Aim of these runs: find the biaxial strain in the (0001) plane at which the maximum zone-centre phonon frequency without LO shift of MoS2 (P6_3/mmc) comes to 444 cm⁻¹ within 1 cm⁻¹. Method: PET-MAD-S 1.6+D3(BJ), program: UPET. My calculations are restricted to -3, -2, -1 and 0 %, so the answer has to come from those runs.

Starting point: -2 %, giving 454 cm⁻¹. The value is above the target, but one point is not enough to know which way to go. At -1 % I get 449 cm⁻¹. Taking the last two points as a straight line puts the target at roughly 0.0 %, so I go to 0 %, the nearest setting. It gives 444 cm⁻¹. This is close enough to 444 cm⁻¹, and the search ends.